Choice of strain along [010] under uniaxial stress for a target minimum direct gap in Zn3SeS2 (C222)

This entry determines, by PBE calculations in VASP, the strain along [010] under uniaxial stress at which Zn3SeS2 (C222) attains a minimum direct gap of 1.05 eV within 0.01 eV. The available settings are limited to -2.4, -1.2, 0, +1.2 and +2.4 %. No other settings can be run.

The run at 0 % comes first and gives 1.01 eV. That is too low, and one run does not show which way to go, so I make a second run at +1.2 %. It gives 0.97 eV. Drawing a straight line through the two latest results, I expect the target at roughly −1.2 %. The nearest setting I can use is −1.2 %. It gives 1.05 eV. This meets the target of 1.05 eV within the tolerance, so no further run is needed.